### Finding a target longitudinal speed of sound among crystals that contain mercury

Which of 11 crystals that contain mercury has a longitudinal speed of sound of 3.828 km/s, within 0.030 km/s? We calculate the longitudinal speed of sound one candidate at a time with Stillinger-Weber in LAMMPS. The candidates and their known mean atomic masses:

```
candidate         mean atomic mass (u)
Cd4HgSe4S (R3m)                    100
Hg2SeS (Pmn2_1)                    128
ZnCdHg4Se6 (Cm)                    121
Cd5HgTe6 (P3m1)                    127
ZnCdHgS3 (Imm2)                     79
CdHg5Se6 (P31m)                    132
Cd3HgSe4 (P-43m)                   107
ZnCd6HgSe8 (P1)                     98
Cd2HgSe2S (P3m1)                   103
ZnCdHgSe3 (C222)                   103
ZnHg4Se5 (R3m)                     126
```

For crystals that contain mercury, earlier results link a higher mean atomic mass mostly to a lower longitudinal speed of sound. We pick candidates with this in mind. The search begins with Cd3HgSe4 and obtains 3.760 km/s. The result falls short of the target. Next comes Cd2HgSe2S, whose mean atomic mass is lower at 103 u, and it yields 3.847 km/s. The result satisfies the target 3.828 km/s, so the search ends here. It takes two runs.